Runs at different values of the biaxial strain in the (0001) plane were performed with LDA in SIESTA in order to bring the in-plane stress of Zn5Hg2TeS6 (R3m) to -1.19 GPa, within 0.20 GPa. The set of settings for which runs are possible is limited to -2, -1, +1 and +2 %.

The search is started at +2 %, which yields 2.15 GPa. Because more stretching needs more tensile stress, and the current value is too high, the search was moved to +1 %. There, 1.10 GPa was obtained. The straight line through the two latest values crosses the target at roughly -1.2 %. Accordingly, -1 % is chosen as the nearest available setting, and -1.18 GPa is obtained. Since the deviation from -1.19 GPa is within the tolerance, this setting was accepted and the search was terminated after three runs.